This section searches 14 crystals that contain arsenic for a band gap of 1.175 eV within 0.050 eV, calculating one candidate after another with WC in GPAW. Known mean nearest-neighbour distance of the candidates (earlier calculations):

| candidate | mean nearest-neighbour distance (Å) |
|---|---|
| Al2AsP (R3m) | 2.39 |
| Al3As2P (Cc) | 2.40 |
| Ga6AsP5 (P3m1) | 2.38 |
| AlAs (Cmcm) | 2.63 |
| InAs (rock salt) | 2.83 |
| In3AsP2 (I-4m2) | 2.56 |
| Mg3As2 (P-3m1) | 2.67 |
| Al4As3P (Amm2) | 2.42 |
| SrCa2AsN (P4/mmm) | 2.60 |
| SrZn2As2 (P-3m1) | 2.64 |
| GaIn3SbAs3 (Pm) | 2.58 |
| Ga3SbAs2 (I-4m2) | 2.51 |
| AlGaIn2AsP3 (Amm2) | 2.44 |
| GaAlAs2 (P4/mmm) | 2.65 |

For crystals that contain arsenic, earlier results indicate that the band gap is mostly smaller where the mean nearest-neighbour distance is larger. The search uses this as a guide.

The first run, on Ga3SbAs2, yields 0.000 eV.

Since the value lies below the target, Al2AsP is chosen for its smaller mean nearest-neighbour distance of 2.39 Å. It yields 1.252 eV.

A straight line through the last two results puts the target at a mean nearest-neighbour distance of about 2.40 Å. Of the crystals left, Al3As2P comes nearest, with 2.40 Å, and gives 1.339 eV.

Deviation: the result for Al3As2P lies further from the target, although its mean nearest-neighbour distance suggested otherwise. The mean nearest-neighbour distance is not decisive by itself. The search is continued. Since the value lies above the target, AlGaIn2AsP3 is chosen for its larger mean nearest-neighbour distance of 2.44 Å. It yields 0.695 eV.

From a straight line through the two latest results, the mean nearest-neighbour distance sought is about 2.41 Å, so Al4As3P, whose mean nearest-neighbour distance of 2.42 Å is nearest among those remaining, is calculated next. It gives 1.178 eV.

This crystal is the one sought, and the search ends after five runs.